**Finding the share of O replaced by S that gives SrNiO3 (P6_3/mmc) a set volume per atom**

Goal: a volume per atom of 15.0 Å³ ± 0.4 Å³ for SrNiO3 (P6_3/mmc), by varying the share of O replaced by S. Calculations: r2SCAN, the unnamed code. The search is restricted to the settings 0, 33.3, 66.7, 83.3 and 100 %.

The first run, at 100 %, gives 20.3 Å³.
With the extreme setting the value is too high, which leaves settings on one side only. 83.3 % comes next and gives 18.7 Å³.
A straight line through the last two runs reaches the target near 45 %. The nearest available setting, 33.3 %, gives 15.1 Å³.
This lies within the tolerance. Done after three runs.

The table lists every run above in order of execution.

\begin{tabular}{lr}
\hline
share replaced (\%) & volume per atom (Å³) \\
\hline
100 & 20.3 \\
83.3 & 18.7 \\
33.3 & 15.1 \\
\hline
\end{tabular}